The aim was to find, among 12 crystals that contain gallium, one whose formation energy is −0.2270 eV/atom to within 0.0400 eV/atom, calculating candidates one after another with PBEsol in VASP.

Earlier calculations give the volume per atom of each candidate, listed below.

<table>
<tr><th>candidate</th><th>structure</th><th>volume per atom (Å³)</th></tr>
<tr><td>Ga5Sb4N</td><td>Imm2</td><td>24.2</td></tr>
<tr><td>Ga3SbP2</td><td>P2/m</td><td>18.8</td></tr>
<tr><td>AlGa3Bi2As2</td><td>Cm</td><td>26.9</td></tr>
<tr><td>Al3GaB2N6</td><td>P31m</td><td>8.9</td></tr>
<tr><td>GaIn3SbP3</td><td>Amm2</td><td>26.1</td></tr>
<tr><td>Ga5SbP4</td><td>I-4</td><td>21.5</td></tr>
<tr><td>Ga5As4P</td><td>Cm</td><td>22.1</td></tr>
<tr><td>Ga2In2AsP3</td><td>R3m</td><td>23.4</td></tr>
<tr><td>Ga2In4Sb5P</td><td>P3m1</td><td>31.0</td></tr>
<tr><td>KGaGeO4</td><td>P6_3</td><td>15.8</td></tr>
<tr><td>Al6GaAs6P</td><td>Cm</td><td>22.5</td></tr>
<tr><td>HfGaAs2F</td><td>P-6m2</td><td>20.2</td></tr>
</table>

Among crystals that contain gallium, a larger volume per atom has mostly gone with a higher formation energy in earlier results, and this guides which candidate to try.

A first calculation for Ga5As4P yields a formation energy of −0.3287 eV/atom. Since the result is too low, we chose Ga2In2AsP3, whose volume per atom is larger at 23.4 Å³, and obtained −0.2404 eV/atom. The target, −0.2270 eV/atom, is thus matched within the tolerance, and the search ends with this crystal after two runs.